We want to find the strain along [11-20] under uniaxial stress at which InAgO2 (R-3m) has a volume per atom of 14.53 Å³, to within 0.01 Å³. The calculations are done with rSCAN in VASP. The runs can only be carried out at the following settings: -3, -2, -1 and 0 %.

The first run, at -2 %, gives 14.61 Å³.

Known from physics: stretching a crystal usually gives it more volume. With the current value too high, the search moves to -3 % and obtains 14.53 Å³.

The result is within the tolerance, which completes the search. In total we made two runs.